We have 12 films that contain silver and want the one whose ionisation energy is 5.8 eV, give or take 0.1 eV. Each candidate is calculated separately with PBE in GPAW.

Previous calculations have already provided the band gap of all candidates, as shown here:

```
candidate        crystal structure    film  band gap (eV)
CuAgCl2(11-20)                P3m1   5.9 Å           1.54
SrAgSeF(100)                P4/nmm   4.2 Å           1.05
Li2AgSb(100)                  Cmcm   4.0 Å           0.19
AlAgTeSe(010)                   Cc   8.8 Å           1.59
CuAgS(010)                    Cmcm   6.8 Å           0.69
Ag2Te(001)                  P2_1/c   7.7 Å           0.50
GaAgSbCl(11-20)                R3m   6.5 Å           1.16
Ag2Se(001)              P2_12_12_1   3.8 Å           0.54
LiAg3Br4(010)                 C2/m  10.2 Å           1.31
AgPS3(110)                    C2/m  11.3 Å           1.50
Li3AgBrCl3(100)               I4mm  12.9 Å           2.57
NaAgO(110)            half-Heusler   6.0 Å           0.47
```

For films that contain silver, previous results suggest that the band gap and the ionisation energy tend to rise together. So a candidate with a larger band gap is likely to have a higher ionisation energy as well.

1. Starting with Ag2Se(001), the result is 4.5 eV.
2. To bring the value up, the next candidate needs a larger band gap. That is AlAgTeSe(010), with 1.59 eV, which gives 5.4 eV.
3. Too low. A larger band gap should help, so Li3AgBrCl3(100) is next, with a band gap of 2.57 eV, and it gives 5.8 eV.

So this crystal is the one, found after three runs.